The target is a volume per atom of 9.703 Å³ for HfTiVN3 (I4mm), with a tolerance of 0.040 Å³. The setting to be varied is the biaxial strain in the (001) plane. All runs use PBEsol in VASP. Runs are possible at -2.4, -1.2, 0, +1.2 and +2.4 %, and at no other setting.

We begin at 0 %. The result is 9.897 Å³. So far the result is too high. It is known that stretching a crystal usually gives it more volume. The search therefore moves to −2.4 %. The value there is 9.535 Å³. The last two runs define a straight line. It meets the target at roughly −1.3 %. The closest setting available is −1.2 %, with a result of 9.714 Å³. This lies within the tolerance of the target, so the search ends.